The strain along [001] under uniaxial stress at which SrS (rock salt) reaches a target volume per atom

We want to find the strain along [001] under uniaxial stress at which the volume per atom of SrS (rock salt) reaches 28.12 Å³, within 0.04 Å³. We answer this with calculations using r2SCAN in GPAW. The runs are limited to 0, +1, +2 and +3 %.

We start at +1 %. The result is 27.81 Å³. It is known that stretching a crystal usually gives it more volume. The current value is too low, so the next setting was +3 %. This run gave 28.21 Å³. The results at +1 % and +3 % are on either side of the target. We try +2 %, which lies between them. This gives 28.01 Å³. Between +2 % and +3 % there is no other setting. The target of 28.12 Å³ lies between their results, but neither is within the tolerance. The closest is +3 %, with 28.21 Å³. A linear estimate gives about +2.5 %.